Which of 15 crystals of space group P3m1 has a minimum direct gap of 2.893 eV, within 0.100 eV? We calculate the minimum direct gap with HSE06@PBE in GPAW, one candidate at a time. The structures were not relaxed with the method used for these calculations. They come from an earlier relaxation with r2SCAN.

The mean atomic mass of each candidate is already known and is listed below.

\begin{tabular}{lr}
\hline
candidate & mean atomic mass (u) \\
\hline
AlGa4BN6 & 33.39 \\
Si2Sn & 58.29 \\
SrAlSiH & 35.92 \\
MgPbS2 & 73.91 \\
YGaN2 & 46.66 \\
ZnPb3Se2S2 & 113.63 \\
Al2AsP & 39.96 \\
Zn2TeSe & 84.33 \\
AlB2PN2 & 17.93 \\
Zn3Cd3TeS5 & 68.44 \\
Al2SbP & 51.67 \\
AlGa2N3 & 34.74 \\
Ga3AlN4 & 36.52 \\
MgCdS2 & 50.21 \\
SrGaSnH & 69.27 \\
\hline
\end{tabular}

We can use a trend from earlier results for crystals of space group P3m1: those with a higher mean atomic mass mostly show a smaller minimum direct gap. Starting with Ga3AlN4, we obtain 3.630 eV. The value is too high. Al2SbP, whose mean atomic mass is higher at 51.67 u, comes next and gives 0.927 eV. We next take Al2AsP, whose mean atomic mass of 39.96 u is closest to the linear estimate of 40.65 u from the last two results. It gives 2.990 eV. This crystal meets the target within the tolerance, and no further candidates need to be checked.